The density of crystals of space group C2 that contain lead and the search for a target value

In this section I try to find which of 12 crystals of space group C2 that contain lead has a density of 5.51 g/cm³ to within 0.20 g/cm³, calculating the density of one candidate after another with MACE-MPA-0 in MACE 0.3.16. The mean atomic mass of every candidate is already known and is listed in the table below.

| candidate | mean atomic mass (u) |
|---|---|
| Sn3Pb2C5 | 83.06 |
| Cu2GePbSe2S2 | 78.62 |
| AgAuPb3 | 185.29 |
| SrCu2Pb3O6 | 77.69 |
| Si3Pb2C5 | 55.87 |
| CdSi2PbO7 | 44.34 |
| Si2Ge5Sn2Pb | 86.39 |
| SrAg4PbO4 | 79.03 |
| Sr3Cu2PbO6 | 57.76 |
| Ge3Pb2C5 | 69.23 |
| Sn9Pb | 127.56 |
| CuAuSn4Pb4 | 156.42 |

For crystals of space group C2 that contain lead, earlier results indicate that a higher mean atomic mass usually goes together with a higher density. This helped in deciding which candidate to try. Starting with Sn9Pb, the density comes out as 7.31 g/cm³. Since the result is too high, I chose a crystal with a lower mean atomic mass next, namely Sn3Pb2C5 (83.06 u), and it gives 8.07 g/cm³. The value for Sn3Pb2C5 moved away from the target instead of toward it, so the mean atomic mass is not the whole story, and further candidates were tried. Since the result is too high, I chose a crystal with a lower mean atomic mass next, namely CdSi2PbO7 (44.34 u), and it gives 5.62 g/cm³. Since this result lies within the tolerance, this crystal is the one being looked for, and the search was complete after three runs.